In this example, runs with PBEsol in GPAW 26.7.0 are made at different settings of strain along [001] under uniaxial stress until the density of BaTiO3 (cubic perovskite) lies within 0.01 g/cm³ of 6.04 g/cm³. Calculations are available only at the following settings: 0, +1.5, +3 and +4.5 %.

We begin at +4.5 %, which yields 5.99 g/cm³. Result so far: too low. Physical basis for the next step: stretching a crystal usually lowers its density. Next setting: +1.5 %, giving 6.09 g/cm³.

A straight line through the last two points puts the target near +3.0 %. We run at +3 %, the nearest available setting, and obtain 6.04 g/cm³. Since this value is within the tolerance, no further run is needed. In total, the search took three runs.